Runs with PBE in VASP were used to locate the share of As replaced by P at which the volume per atom of Al4SbAs3 (Cm) equals 25.180 Å³ to within 0.100 Å³. We can run the calculations at 0, 33.3, 66.7 and 100 % and at no other setting.

The first run, at 33.3 %, gives 24.367 Å³.

Too low, and one result says nothing about the direction. The next run, at 0 %, gives 25.115 Å³. The value is acceptably close to 25.180 Å³, so no further runs are needed.